How the biaxial strain in the (0001) plane sets the mean nearest-neighbour distance of K4ZnAs2 (R-3m)

Calculations with PBEsol, run in Quantum ESPRESSO, are used to find the biaxial strain in the (0001) plane that brings the mean nearest-neighbour distance of K4ZnAs2 (R-3m) to 2.8796 Å, allowing 0.0009 Å either way. The choice is limited, as the calculations can be carried out only at -1, 0, +1 and +2 %.

Starting at 0 %, we obtain 2.8849 Å.

Because stretching a crystal usually moves its atoms apart, a value that is too high points towards −1 %. Running that setting yields 2.8794 Å.

Close enough to the target of 2.8796 Å, that result ends the search.

An interpolation between the runs places the exact value of 2.8796 Å at about −0.96 %.